## Tuning the minimum direct gap of ScGa2InO6 (P3m1) by biaxial strain in the (0001) plane

The aim is to find the biaxial strain in the (0001) plane at which ScGa2InO6 (P3m1) has a minimum direct gap of 1.88 eV to within 0.01 eV. Each run is a PBEsol calculation in VASP. No settings other than -0.5, 0, +0.5 and +1 % can be run.

The search begins at 0 %, with a result of 1.96 eV. The result is above the target. A run at -0.5 % shows which way to move, giving 2.01 eV. A straight line through the two latest results crosses the target at roughly +0.80 %. With +1 % as the nearest available setting, the run gives 1.84 eV. A linear estimate from the last two points gives about +0.65 %. The closest setting available, +0.5 %, gives 1.90 eV. No available setting reaches the target of 1.88 eV within the tolerance. The target lies between the results at the neighbouring settings +0.5 % and +1 %, but neither is close enough. The closest is +0.5 %, with 1.90 eV. A straight line between the two results reaches 1.88 eV at about +0.67 %.

Table of all runs in chronological order:

<table>
<tr><th>strain (%)</th><th>minimum direct gap (eV)</th></tr>
<tr><td>0</td><td>1.96</td></tr>
<tr><td>-0.5</td><td>2.01</td></tr>
<tr><td>1</td><td>1.84</td></tr>
<tr><td>0.5</td><td>1.90</td></tr>
</table>